The task is to find the share of P replaced by Sb that brings the density of AlGaAsP (R3m) to 4.6 g/cm³ within 0.1 g/cm³. I use PET-OMAD-S in UPET for each run. Runs are only possible at 0, 33.3, 66.7 and 100 %.

Starting at 0 %, I get 3.9 g/cm³. Starting from the extreme setting gave a value that is too low, so I move inward to 33.3 %. The result is 4.3 g/cm³. A straight line through the last two runs reaches the target at about 58 %. The nearest available setting is 66.7 %, which gives 4.5 g/cm³. This satisfies the tolerance, so no further run is needed.